The question is at which share of N replaced by As the volume per atom of GaN (wurtzite) reaches 22.93 Å³, within 0.60 Å³. We answer it with r2SCAN calculations in the unnamed plane-wave code. The settings we can actually compute are 0, 33.3, 50, 83.3 and 100 %, and no others.

The first calculation is at 33.3 %, and it gives 14.37 Å³. This is below the target, and one run is not enough to know which way to move. At 83.3 % the result is 20.37 Å³. Right direction, too short a step. At 100 %, further on, we get 22.75 Å³. The search ends at 100 % with 22.75 Å³, after three runs.